Aim of this series: the biaxial strain in the (001) plane giving CdTe (zinc blende) a strain normal to the plane of -1.506 % within 0.300 %, found from runs with PBEsol in Quantum ESPRESSO. Runs were possible only at -2.4, -1.2, +1.2 and +2.4 %.

The first run, at -2.4 %, gave 3.190 %. The value so far was too high. Since a crystal that is stretched in a plane usually gets thinner across it, the next run used +1.2 %, on the side this pointed to, and gave -1.641 %. That met the target within the tolerance. The search was closed after two runs. Between the runs, interpolation gave about +1.10 % as the setting for exactly -1.506 %.